The task is to locate the biaxial strain in the (0001) plane for which the volume per atom of ZnCdTe2 (P3m1) equals 32.1 Å³, with a tolerance of 0.1 Å³. All runs use PBE in VASP. Runs can be carried out at -2.4, -1.6, -0.8 and 0 %, and at no other settings.

At 0 %, the initial calculation yields 32.8 Å³.

As the result is too high and stretching a crystal usually gives it more volume, the search moves to −1.6 %. That run gives 32.1 Å³. In total two runs were needed, as this result falls within the tolerance.